Among 8 films with (0001) faces, we look for one whose work function comes to 2.2 eV, allowing 0.1 eV. The work function is obtained with revPBE in SIESTA, candidate by candidate. As a starting point, the mean nearest-neighbour distance of each candidate is taken from earlier calculations and shown in the table.

| candidate | crystal structure | film | mean nearest-neighbour distance (Å) |
|---|---|---|---|
| Rh(0001) | hcp | 6.6 Å | 2.6924 |
| SnSb(0001) | – | 7 Å, Sn at the surface | 2.9428 |
| Ag2Au(0001) | CdI2 type | 21.7 Å | 2.9552 |
| Pb(0001) | – | 12 Å, Pb at the surface | 3.5067 |
| NaPb(0001) | – | 12 Å, Na at the surface | 3.5386 |
| InPb(0001) | – | 12 Å, In at the surface | 3.5386 |
| CoCu2(0001) | P-3m1 | 12.7 Å | 2.5414 |
| LiPb(0001) | – | 12 Å, Li at the surface | 3.1527 |

Among films with (0001) faces, a larger mean nearest-neighbour distance has mostly gone together with a smaller work function in earlier results, and the search makes use of this.

We begin with CoCu2(0001), which gives 4.7 eV. With the last value too high, Pb(0001) is taken next, as its mean nearest-neighbour distance (3.5067 Å) is larger. The calculation yields 3.4 eV. Above the target as it is, this result calls for a crystal with a larger mean nearest-neighbour distance. The choice falls on NaPb(0001), with 3.5386 Å, which gives 2.2 eV. The crystal sought is therefore this one, found within the tolerance of the target after three runs.